For Cd7SeS6 (R3m), the question is at which biaxial strain in the (0001) plane the mean nearest-neighbour distance reaches 2.564 Å, within 0.001 Å. Calculations with PBE in VASP 6.6.1 answer it one run at a time. It helps to keep in mind that the calculations cover just -1.5, -1, -0.5 and 0 %, and nothing beyond these settings.

We begin at -0.5 %, which gives 2.572 Å. It is known that stretching a crystal usually moves its atoms apart. Because the result obtained so far is too high, the next run uses -1 %, and it yields 2.569 Å. Following a straight line through the latest two runs leads to roughly -1.83 %. At -1.5 %, the closest setting, the value is 2.564 Å. The target of 2.564 Å has now been reached closely enough, and the search finishes after three runs.